Search over 10 crystals of three elements for a band gap of 3.8 eV, to within 0.1 eV. Calculations: LAK in VASP 6.6.1, one crystal at a time. All crystal structures had first been relaxed with r2SCAN. The mean atomic mass of each candidate is already known:

```
candidate         mean atomic mass (u)
Zr5C2N3 (C2/m)                   52.22
AgGaS2 (Pmn2_1)                  60.43
TaMoN2 (P-3m1)                   76.23
TaNb5As6 (P-6m2)                 91.25
ZrSnO4 (C2)                      45.66
CaMoO4 (I4_1/a)                  33.34
Zn3Se2S (R3)                     64.36
V2MoO8 (Cmm2)                    29.62
PtSnTe4 (P2/m)                  137.36
Nb4CN2 (I4/mmm)                  58.81
```

Earlier results for crystals of three elements show that those with a higher mean atomic mass mostly have a smaller band gap. Used this to choose the next candidate.

First candidate: Zn3Se2S, band gap 2.5 eV. The value is too low, so the next pick has a lower mean atomic mass. CaMoO4, with 33.34 u, gives 3.8 eV. This crystal meets the target of 3.8 eV. Search ended after two runs.